Identification of a crystal with a given elastic constant C44 among crystals of the CsCl type that contain magnesium

Calculations with PBE in VASP 6.6.1 are made, one candidate after another, to find which of 10 crystals of the CsCl type that contain magnesium reaches an elastic constant C44 of 40.32 GPa within 1.00 GPa. Earlier calculations provide the mean nearest-neighbour distance for every candidate. These values are given in the following table.

| candidate | mean nearest-neighbour distance (Å) |
|---|---|
| LuMg | 3.226 |
| LaMg | 3.434 |
| CeMg | 3.332 |
| MgTi | 2.908 |
| MgSc | 3.115 |
| MgAg | 2.887 |
| YMg | 3.291 |
| LiMg | 2.969 |
| SrMg | 3.625 |
| MgAu | 2.860 |

The choice follows a trend seen in earlier results for crystals of the CsCl type that contain magnesium, in which a larger mean nearest-neighbour distance mostly goes with a lower elastic constant C44.

1. The first candidate is LuMg, for which the elastic constant C44 comes out as 48.29 GPa.
2. As the result exceeds the target, the next candidate should have a larger mean nearest-neighbour distance. CeMg, with 3.332 Å, gives 39.84 GPa.

This value agrees with the target of 40.32 GPa within the tolerance, so this crystal is the one sought.